## Matching a required bulk modulus within a set of crystals of space group C2/m

Among 12 crystals of space group C2/m, we look for one whose bulk modulus is 197.76 GPa, to within 4.00 GPa. Each candidate is calculated in turn with PET-OMat-S, using UPET. The following table gives, for each candidate, the mean nearest-neighbour distance obtained in earlier calculations.

```
candidate	mean nearest-neighbour distance (Å)
FeCoNi	2.4806
MnRhSb6	2.6371
TaCu	2.5134
Ru3OsAs8	2.4684
Sc3In2N5	2.2587
Sc2AlIn2N5	2.1910
Al5NiCu4	2.4471
Ga4Ni3	2.4320
VMn3O8	1.9242
Co7Rh	2.4815
Ta2NbWO8	2.0361
MnFeB8	1.7739
```

Within crystals of space group C2/m, earlier results show a larger mean nearest-neighbour distance mostly paired with a lower bulk modulus, and this is what guides the choice here.

For Sc3In2N5, the first candidate, the calculation gives a bulk modulus of 178.21 GPa. The result lies below the target. We therefore turn to a crystal with a smaller mean nearest-neighbour distance, namely Sc2AlIn2N5 (2.1910 Å), and obtain 176.54 GPa. With Sc2AlIn2N5 the value moved the wrong way. The mean nearest-neighbour distance guides the search, but it does not decide everything, and we carry on. Since the value is too low, the next candidate is Ta2NbWO8, with a smaller mean nearest-neighbour distance of 2.0361 Å. Its result is 198.47 GPa. This crystal satisfies the search, which ends here after three runs.